## Finding the share of I replaced by H that gives NaI (rock salt) a chosen lattice parameter a

Our goal: tune the share of I replaced by H until the lattice parameter a of NaI (rock salt) comes to 6.008 Å, to within 0.080 Å. Each run is a PBEsol calculation done in VASP 6.6.1. Keep in mind that runs are possible only at 0, 25, 50, 75 and 100 %, and at no other setting.

Starting at 75 %, we get 5.625 Å.
The value is below the target, and one point doesn't show us the direction. A second run at 25 % gives 6.239 Å.
From the last two runs, a linear estimate says about 44 %. We go to 50 %, as close as we can get, and the result is 6.001 Å.
This result is close enough to the target of 6.008 Å, which ends the search.